# Adjusting the biaxial strain in the (0001) plane to set the in-plane stress of CaHgSO (P6_3mc)

We sought the biaxial strain in the (0001) plane at which CaHgSO (P6_3mc) had an in-plane stress of 1.7 GPa, within 0.2 GPa, and answered the question with r2SCAN in VASP. No settings other than -1.6, -0.8, +0.8 and +1.6 % could be used for the runs.

The value obtained in the first run, at -1.6 %, was -1.9 GPa. The value obtained so far was too low. Since more stretching needs more tensile stress, the next run used +0.8 %, which gave 0.9 GPa. A linear estimate from the last two runs placed the target near +1.49 %. The run was made at the nearest available setting, +1.6 %, and gave 1.7 GPa. The result was therefore close enough to the target of 1.7 GPa, and no further runs were made.

The runs described above are listed in the table below in the order in which they were carried out.

| strain (%) | in-plane stress (GPa) |
|---|---|
| -1.6 | -1.9 |
| 0.8 | 0.9 |
| 1.6 | 1.7 |